Calculations with PBEsol in VASP 6.6.1 were used to find the pressure giving Sc2AlInN4 (Pmmm) a lattice parameter c of 6.2838 Å, within 0.0080 Å. Runs were possible only at the following settings: 0, 5, 10, 15 and 20 GPa.

The search began at 15 GPa, which gave 6.1576 Å. The next setting, 5 GPa, was chosen on the side indicated by the fact that pressure usually shortens the lattice parameters, as the value so far was too low. It gave 6.2360 Å. The last two runs, joined by a straight line, met the target near -1.1 GPa. The next run used 0 GPa, as near as was available, and gave 6.2809 Å. The search closed at 0 GPa, where the value of 6.2809 Å met the target of 6.2838 Å.

Each run described above appears below, in the order in which it was made.

| pressure (GPa) | c (Å) |
|---|---|
| 15 | 6.1576 |
| 5 | 6.2360 |
| 0 | 6.2809 |